The target is a band gap of 1.26 eV for AlAgO2 (R-3m), within 0.04 eV. We calculate with PBEsol in the unnamed code to locate the share of Al replaced by Ga that gives it. Runs are available at 0, 33.3, 66.7 and 100 % and at no other setting.

Our first run uses 0 % and returns 1.50 eV.

With the first run at an end setting already too high, the search continues in the one direction left open. It tries 66.7 % and obtains 0.97 eV.

The last two runs define a straight line that hits the target at about 30 %. We calculate at the nearest available setting, 33.3 %, which gives 1.26 eV.

This falls inside the tolerance, and no further run is needed.